# Pressure as a control parameter for the density of CaO (rock salt)

The density of CaO (rock salt) was calculated with LAMMPS 22 Jul 2025 at the rigid-ion Morse level for several values of the pressure, until a value of 3.759 g/cm³ was reached within 0.020 g/cm³. The search is limited to the values 0, 5, 10, 15 and 20 GPa, at which calculations can be performed.

A value of 3.859 g/cm³ resulted from the initial run at 20 GPa. The value obtained so far was too high. Since pressure raises the density, the search moved to 10 GPa, which gave 3.666 g/cm³. From a straight line through the two most recent points, the target is expected at about 14.8 GPa. The run at 15 GPa, the nearest available setting, yielded 3.767 g/cm³. Agreement within the tolerance was thereby reached after three runs, and the search was ended.